The aim is a mean nearest-neighbour distance of 2.535 Å (within 0.030 Å) among 15 crystals that contain zinc. r2SCAN calculations in the unnamed plane-wave code treat one candidate at a time.

For every candidate, mean atomic mass is known in advance:

```
candidate,structure,mean atomic mass (u)
SrZn2P2,P-3m1,56.1
MgZnSi2Sb2As2,C2,67.4
ZnCu5O6,Amm2,39.9
TiVZn6,P4/mmm,61.4
ZnCdO2,P4/mmm,52.4
ZnPt,P4/mmm,130.2
ZnTe,P6_422,96.5
ZnGeN2,P2_1/c,41.5
ZnCdSe2,P-4m2,83.9
MgZnSe2,R3m,61.9
La2ZnCu2Sn,Pc,98.2
Ba4ZnCd3Se4O4,Pm,83.2
Mg2Zn2CdTe5,Imm2,93.0
Zn2CdSn3Se3S3,P31m,77.7
Zn3HgS4,P-4m2,65.6
```

Earlier results for crystals that contain zinc indicate that those with a higher mean atomic mass mostly have a larger mean nearest-neighbour distance, which is used to guide the search.

1. The first candidate, Zn3HgS4, gives a mean nearest-neighbour distance of 2.366 Å.
2. Next is Ba4ZnCd3Se4O4, whose mean atomic mass of 83.2 u is higher. Its result is 2.369 Å.
3. Since the value is too low, La2ZnCu2Sn is tried next, having a higher mean atomic mass of 98.2 u. It yields 2.661 Å.
4. From a straight line through the two latest points, the target lies near a mean atomic mass of 91.7 u. We calculate Mg2Zn2CdTe5, at 93.0 u, and obtain 2.732 Å.
5. The result for Mg2Zn2CdTe5 moved away from the target, against the rule of thumb, so mean atomic mass is not the only factor. The search continues. Since the value is too high, ZnCdSe2 is tried next, having a lower mean atomic mass of 83.9 u. It yields 2.515 Å.

With this, the crystal sought is found after five runs.